### Finding a target effective electron mass among crystals that contain aluminium

The search covers 10 crystals that contain aluminium. Target: an effective electron mass of 0.148 mₑ, within 0.010 mₑ. Each run is one rSCAN calculation in GPAW 26.7.0 for one candidate. These calculations start from structures relaxed with PBEsol. Earlier calculations give the minimum direct gap of each candidate:

| candidate | structure | minimum direct gap (eV) |
|---|---|---|
| Al2GaInO6 | R3 | 4.079 |
| GaAlN2 | R3m | 3.361 |
| GaAlN2 | C2 | 2.731 |
| Al4TeSeS2 | Pm | 1.935 |
| LuAlO3 | R3c | 6.034 |
| ScAlGa2N4 | P-42m | 3.491 |
| CaAl2Se4 | I-4 | 3.564 |
| ScAlN2 | R3m | 3.615 |
| Al2GaP2N | I-4m2 | 0.799 |
| AlGaSbAs | P3m1 | 0.704 |

We use a trend from earlier results. In crystals that contain aluminium, the effective electron mass is mostly larger when the minimum direct gap is larger.

For GaAlN2 (R3m), the first candidate, the effective electron mass is 0.241 mₑ.

Above the target. Next candidate: GaAlN2 (C2), with a smaller minimum direct gap of 2.731 eV. Result: 0.260 mₑ.

The result for GaAlN2 (C2) moved away from the target. This goes against the rule of thumb. So minimum direct gap is not all that counts. The search goes on. Since the result is too high, we choose a crystal with a smaller minimum direct gap. This is Al4TeSeS2, at 1.935 eV. Its result is 0.503 mₑ.

Al4TeSeS2 breaks the rule of thumb. Its result moved away from the target. Clearly minimum direct gap is not the only factor. We go on. Since the result is too high, we choose a crystal with a smaller minimum direct gap. This is Al2GaP2N, at 0.799 eV. Its result is 0.165 mₑ.

A straight line through the last two results puts the target at a minimum direct gap of about 0.742 eV. Of the remaining candidates, AlGaSbAs comes nearest (0.704 eV). It gives 0.154 mₑ.

That matches the target. The search stops here.